## Determination of the pressure at which YNbO4 (Cmmm) attains a target lattice parameter c

Target: a lattice parameter c of 3.2148 Å (tolerance 0.0010 Å) for YNbO4 (Cmmm), adjusted through the pressure. Method: PBEsol, CP2K 2026.2. The computed settings are restricted to 0, 2.5, 5 and 7.5 GPa.

Starting at 0 GPa, the calculation gives 3.2313 Å. It is known that pressure usually shortens the lattice parameters. As the value so far is too high, the next run used 5 GPa and yielded 3.2142 Å. The result at 5 GPa, 3.2142 Å, lies within the tolerance, so the search ends after two runs.